Which of 10 crystals that contain titanium has a transverse speed of sound of 1.93 km/s, within 0.09 km/s? The transverse speed of sound is calculated for one candidate at a time, with MACE-MPA-0 in MACE 0.3.16. For all candidates, the mean atomic mass is known in advance. The values are as follows.

| candidate | mean atomic mass (u) |
|---|---|
| Ti3Co3SiGe2 (P-62m) | 55 |
| TiWN (P3m1) | 82 |
| Lu2TiNbO7 (Cm) | 55 |
| TiAl2Ni (Heusler) | 40 |
| BaSr2Ti2SnO9 (P3m1) | 45 |
| TiNb2Mo5 (Cm) | 89 |
| Ti3Ni5 (Amm2) | 55 |
| ZrTiCN (P4/mmm) | 41 |
| Ti4CuPd (P4/mmm) | 60 |
| Ti6SiGe2 (P-62m) | 51 |

Earlier results for crystals that contain titanium suggest a rule. A higher mean atomic mass mostly comes with a lower transverse speed of sound. Candidates were chosen with this in mind. TiAl2Ni is calculated first. Its transverse speed of sound comes out as 3.48 km/s. The value is too high. The search moves to a higher mean atomic mass. Ti4CuPd, with 60 u, gives 1.90 km/s. The crystal meets the condition. The search took two runs.